Target: a volume per atom of 28.1 Å³ within 0.6 Å³, among 12 crystals of space group Pmm2 that contain arsenic. Each candidate is calculated in turn with PBE in VASP. Candidates and their known mean atomic mass:

```
candidate	mean atomic mass (u)
Ga4As3P	67
B4As3N	35
Ga3InAs4	78
Ga3AlAs4	67
B4Sb3As	60
InB3As4	56
B4AsN3	20
Al3InAs4	62
In2SbAs	107
Al5GaAs6	55
In5Sb3As2	109
GaB3As4	50
```

Among crystals of space group Pmm2 that contain arsenic, those with a higher mean atomic mass have mostly had a larger volume per atom in earlier results, which guides the search. The first candidate, Ga4As3P, gives 23.0 Å³. Since the target is undershot, the next candidate is Ga3InAs4, whose mean atomic mass is higher at 78 u, and it returns 25.2 Å³. Since the result falls short, the next pick has a higher mean atomic mass: In2SbAs at 107 u, yielding 28.2 Å³. Match found after three runs: this crystal meets 28.1 Å³ within tolerance.